**Finding the shear strain between [110] and [001] that gives GaInN2 (P-4m2) the wanted minimum direct gap**

We look for the shear strain between [110] and [001] at which GaInN2 (P-4m2) has a minimum direct gap of 0.898 eV, within 0.004 eV, and run G0W0@PBE calculations in VASP to find it. All structures come from a prior relaxation with PBEsol. We pick the answer from 0, +1.8, +3.6 and +5.4 %, because those are the only settings we can run.

We start at +1.8 % and get 0.885 eV. Since the value is too low and one point gives no direction, we add a run at +3.6 %, which yields 0.854 eV. That step takes us away from the target, so we go the other way, to 0 %, and obtain 0.896 eV. That is close enough to the target of 0.898 eV, and the search ends.